## Crystals that contain calcium with a prescribed mean nearest-neighbour distance

This entry seeks, among 11 crystals that contain calcium, one with a mean nearest-neighbour distance of 1.79 Å, within 0.03 Å. The mean nearest-neighbour distance is calculated for one candidate at a time with SevenNet-0 in SevenNet 0.13.0. The table lists the candidates with their known mean atomic masses.

| candidate | mean atomic mass (u) |
|---|---|
| BaCa2PbO (P4/mmm) | 88 |
| SrCa5GeSnO2 (Amm2) | 51 |
| Ca3Cu2HgO6 (P2/m) | 45 |
| SrCaZrSnO6 (F-43m) | 43 |
| Ca3In2P4 (Pnnm) | 53 |
| Ca2Al3As3 (P4mm) | 48 |
| CaScGaC2 (P-4m2) | 36 |
| Ca2LiRuO6 (I4/m) | 28 |
| CaTiSiO5 (C2/c) | 25 |
| CaRuO3 (Pnma) | 38 |
| CaMgSe2 (P4/mmm) | 56 |

The choice is guided by earlier results for crystals that contain calcium: those with a higher mean atomic mass mostly have a larger mean nearest-neighbour distance.

1. A first calculation, for CaMgSe2, yields 2.87 Å.
2. With the result too high, CaTiSiO5 is chosen for its lower mean atomic mass of 25 u. It returns 1.79 Å.

This crystal matches the target of 1.79 Å and is the one that was looked for. The search ends after two runs.